This section searches for the share of S replaced by P that gives YS (rock salt) a volume per atom of 21.616 Å³, with a tolerance of 0.080 Å³. All runs use PBEsol, as implemented in VASP 6.6.1. The available settings are limited to 0, 25, 50, 75 and 100 %.

We start at 0 %, which gives 20.322 Å³. With the extreme setting already giving too low a value, only settings in one direction are left to test. Next is 50 %, with a result of 21.152 Å³.

From a linear estimate through the last two points, the target lies at about 78 %. The run at the nearest available setting, 75 %, gives 21.562 Å³. This meets the target of 21.616 Å³ within the tolerance, and no further runs are needed.